# Adjusting pressure to reach a target mean nearest-neighbour distance in TaAlGe2O6 (Fm-3m)

At which pressure does the mean nearest-neighbour distance of TaAlGe2O6 (Fm-3m) reach 2.0278 Å, within 0.0010 Å? Calculations with PBEsol in VASP 6.6.1 answer the question. Calculations are available only at 0, 2, 4, 6 and 8 GPa.

Starting at 0 GPa, the result is 2.0430 Å.

The value found up to this point is too high. Pressure usually brings the atoms closer together, so the search moves to 4 GPa, where the result is 2.0278 Å.

Since the value is now within the tolerance, no further runs are needed. The search took two runs in all.